In this example, the question is which of 8 crystals that contain fluorine has a minimum direct gap of 4.8 eV, within 0.1 eV. We calculate the minimum direct gap for one candidate at a time, using PBE0@PBE in GPAW 26.7.0. The structures used here were relaxed beforehand with a different method, PBEsol.

To guide the choice, the table below gives the known mean atomic mass for every candidate.

```
candidate         mean atomic mass (u)
PtGeF6 (R-3m)                       48
RbClF2 (R-3m)                       40
KClF2 (R-3m)                        28
RbNaF2 (R-3m)                       37
Ca2BeF6 (Immm)                      23
NaClF2 (R-3m)                       24
Al2GaF9 (P4/mmm)                    25
ZnCdF4 (Cmmm)                       42
```

For crystals that contain fluorine, earlier results show a common pattern: when the mean atomic mass is higher, the minimum direct gap is mostly smaller. Let's use that to pick candidates.

We begin with KClF2. Its calculated minimum direct gap is 6.3 eV. That is too high, so next is a crystal with a higher mean atomic mass: RbNaF2, at 37 u. It gives 8.7 eV. The result for RbNaF2 moved away from the target, against the rule of thumb. So mean atomic mass is not all that counts, and the search continues. Because the result is too high, we choose PtGeF6, whose mean atomic mass of 48 u is higher. Its result is 4.8 eV. Here we have found the crystal we wanted, after three runs.